The task is to find the pressure that brings the volume per atom of NbN (WC type) to 10.81 Å³, within 0.02 Å³. Each run is a calculation with PBE in ABINIT. The calculations are limited to the settings 0, 4, 8 and 12 GPa.

The first run is at 0 GPa. It gives 10.96 Å³. The value so far is too high. We know that pressure lowers the volume per atom. This tells us which side to search. The next setting is 4 GPa, and it gives 10.82 Å³. This is within the tolerance. The search ends here.